Among 11 crystals that contain sulfur, one with a bulk modulus of 46.08 GPa, within 2.00 GPa, was sought. Candidates were calculated one after another with Stillinger-Weber in LAMMPS 22 Jul 2025. The volume per atom of each candidate was known from earlier calculations and is listed below.

```
candidate      structure  volume per atom (Å³)
Cd6TeSeS4             R3                  26.7
Zn2Hg4Te3SeS2         Pm                  27.7
Hg4TeSeS2           P3m1                  27.7
ZnCd6S7               Cm                  24.1
Hg4Te2SeS             Cm                  29.9
Cd2Hg6Te6SeS          Pm                  31.8
Zn4Cd4TeSeS6        Fmm2                  23.6
Zn5TeSeS3           C222                  22.1
Zn6Cd2TeSeS6          Pm                  22.5
Zn5CdTe3S3          P3m1                  24.7
Zn7CdTe2S6          P3m1                  22.7
```

Earlier data on crystals that contain sulfur linked a larger volume per atom with a lower bulk modulus in most cases. This relation, limited to crystals that contain sulfur, directed the search.

The first calculation, for Zn4Cd4TeSeS6, returned 69.37 GPa.

The result lay above the target. The next candidate, Zn2Hg4Te3SeS2, had a larger volume per atom (27.7 Å³) and gave 56.88 GPa.

A linear estimate from the last two results placed the target near a volume per atom of 31.2 Å³. The closest candidate left was Cd2Hg6Te6SeS, at 31.8 Å³, which gave 45.00 GPa.

This was the crystal sought, and the search for 46.08 GPa ended after three runs.